Task: find the pressure at which the mean nearest-neighbour distance of InTlBi2 (P3m1) reaches 2.802 Å, within 0.006 Å. We answer this with PBEsol calculations in VASP. The available settings are 0, 1.5, 3 and 6 GPa. No other values can be used.

At 0 GPa, the first run gives 2.930 Å. The current value is too high. Because pressure usually brings the atoms closer together, the next setting is 3 GPa. This run gives 2.858 Å.

From the last two runs, a straight line points to about 5.3 GPa. We use 6 GPa, the nearest available setting. The result is 2.805 Å. This is close enough to 2.802 Å. We stop after three runs.